Which of 11 films with (110) faces that contain lithium has a surface energy of 0.4 J/m², within 0.1 J/m²? The surface energy is calculated with PET-MAD-S 1.6 in UPET, one candidate at a time.

From earlier calculations, the mean nearest-neighbour distance is known for every candidate:

```
candidate	crystal structure	film	mean nearest-neighbour distance (Å)
Li2GaPt(110)	F-43m	8.5 Å	2.528
Li2S(110)	antifluorite	8.1 Å	2.401
LiGaAu(110)	half-Heusler	14.9 Å	2.571
LiGe2N3(110)	Cmc2_1	4.8 Å	1.817
CaLiMg2(110)	P4/mmm	7.7 Å	3.045
Li(110)	bcc	9.7 Å	2.954
LiGaPd2(110)	Heusler	4.2 Å	2.589
Li2Au5(110)	C2/m	8.0 Å	2.674
LiZnN(110)	half-Heusler	10.4 Å	2.054
LiCdAg2(110)	Heusler	11.7 Å	2.782
LiBi(110)	P4/mmm	11.8 Å	3.124
```

Guiding the choice here is a trend from earlier results for films with (110) faces that contain lithium, in which a larger mean nearest-neighbour distance mostly comes with a lower surface energy.

1. For the first candidate, Li2GaPt(110), the result is 1.0 J/m².
2. Since the result is too high, LiBi(110) is chosen for its larger mean nearest-neighbour distance (3.124 Å). It gives 0.4 J/m².

This is within the tolerance of the target, so this crystal is the one sought.